Task: find the pressure at which LaScO3 (P3m1) has a band gap of 4.17 eV (tolerance 0.01 eV). Calculations are run with r2SCAN in GPAW 26.7.0. Only the settings 0, 4, 8 and 16 GPa are available for calculation.

A first run at 0 GPa gives 3.96 eV.

Since the first run, at the outermost setting, came out too low, the search is confined to the settings on one side of it. The next run, at 8 GPa, gave 4.09 eV.

By a straight line through the two latest results, the target lies at about 12.9 GPa. The run at 16 GPa, nearest to it, gives 4.17 eV.

The result lies within the tolerance of the target, so the search was ended after three runs.